This section searches 10 films with (001) faces that contain lanthanum for one with a surface energy of 0.745 J/m² within 0.040 J/m². Each candidate's surface energy is calculated in turn with r2SCAN, using VASP 6.6.1. Earlier calculations give the following values of mean nearest-neighbour distance for the candidates.

\begin{tabular}{lrrr}
\hline
candidate & crystal structure & film & mean nearest-neighbour distance (Å) \\
\hline
LaNiSi2(001) & Cmcm & 4.1 Å & 2.4779 \\
La(001) & fcc & 5.1 Å & 3.6297 \\
LaGa2(001) & Imma & 4.2 Å & 2.7694 \\
LaNbO4(001) & I4\_1/a & 5.9 Å & 1.9436 \\
La3SiI5(001) & P-1 & 9.1 Å & 3.0032 \\
LaC2(001) & I4/mmm & 16.3 Å & 1.7203 \\
LaAs(001) & rock salt & 6.2 Å & 2.9764 \\
LaBi(001) & rock salt & 16.4 Å & 3.2887 \\
LaLuO3(001) & P2\_1/m & 13.3 Å & 2.2287 \\
LaSi(001) & Pnma & 9.0 Å & 2.7773 \\
\hline
\end{tabular}

Previous results show a tendency, within films with (001) faces that contain lanthanum, for a larger mean nearest-neighbour distance to go with a lower surface energy. This informs the order in which candidates are examined.

The first candidate is LaC2(001), whose surface energy comes out at 0.917 J/m². This is too high, so a crystal with a larger mean nearest-neighbour distance comes next: LaNbO4(001), whose mean nearest-neighbour distance is 1.9436 Å. It gives 0.771 J/m². This crystal is therefore the one being looked for.